### Search for the strain along [010] under uniaxial stress at which Ga2BiSbTe6 (Pm) reaches a set volume per atom

I want to find the strain along [010] under uniaxial stress at which Ga2BiSbTe6 (Pm) has a volume per atom of 29.029 Å³, within 0.010 Å³. For this, I run PBE+D3(BJ) calculations in GPAW. My calculations are restricted to the settings -2.25, -1.5, -0.75 and 0 %, so I cannot evaluate any value in between.

At 0 %, the first calculation yields 29.104 Å³.

So far the value is too high. It is known that stretching a crystal usually gives it more volume. I therefore choose −0.75 % as the next setting and obtain 29.028 Å³.

This is within the tolerance, so I stop here.

Interpolating the results, exactly 29.029 Å³ corresponds to about −0.740 %.